# Which of the films that contain arsenic has the wanted electron affinity

The aim is to find, among 9 films that contain arsenic, one whose electron affinity is 3.88 eV within 0.04 eV. Candidates are done one at a time, with PBEsol+D3(BJ) in SIESTA 5.4.2. The structures were relaxed with PBE before these calculations.

The table below gives the band gap of each candidate, taken from earlier calculations.

```
candidate           crystal structure    film  band gap (eV)
AlInAs2(11-20)                    R3m   4.2 Å           1.80
B2SbAs(11-20)                    P3m1   7.1 Å           0.82
GaInAsP(11-20)                    R3m   8.3 Å           1.27
Al3GaAs3P(010)                     Cm   6.0 Å           0.32
AlAs(110)                 zinc blende  16.2 Å           0.98
Ga3Sb2As(010)                    Imm2   6.4 Å           0.21
GaIn2SbAs2(010)                  Imm2  13.1 Å           0.49
Al3Ga2Sb4As(11-20)                R3m   4.3 Å           1.43
MgSnAs2(110)                    I-42d   4.3 Å           1.24
```

Earlier results on films that contain arsenic give a trend. Where the band gap is larger, the electron affinity is mostly smaller. The choice of candidate follows it. First comes Al3GaAs3P(010), with an electron affinity of 4.99 eV. The result lies above the target. Next is Al3Ga2Sb4As(11-20), with a larger band gap of 1.43 eV. It gives 3.58 eV. A straight line through the last two results reaches the target at a band gap near 1.19 eV. The closest candidate still left is MgSnAs2(110) (1.24 eV), which gives 4.17 eV. By a straight line through the last two results, the target lies near a band gap of 1.33 eV. GaInAsP(11-20) comes closest among the rest (1.27 eV) and gives 3.79 eV. Nothing was found in four runs. By the search rule and the results so far, the band gap of the wanted crystal lies between 1.24 eV and 1.27 eV. No candidate left to try falls there. The closest was GaInAsP(11-20)'s, 3.79 eV.